Hf2TiC3 (P2/m): adjusting biaxial strain in the (001) plane to reach a set mean nearest-neighbour distance

Goal: a mean nearest-neighbour distance of 2.2327 Å (within 0.0020 Å) for Hf2TiC3 (P2/m), reached by changing the biaxial strain in the (001) plane. Calculations were done with PET-OMat-S in UPET. Runs were only possible at -3.6, -2.4, -1.2 and 0 %.

The first run, at 0 %, gave 2.2549 Å. Because stretching a crystal usually moves its atoms apart and the last result was too high, the next setting followed directly: -1.2 %. Its run gave 2.2437 Å.

Drawing a straight line through the last two results put the target near -2.4 %. The closest setting we could use was -2.4 %. It gave 2.2321 Å. That result met the target of 2.2327 Å, and no further runs were made.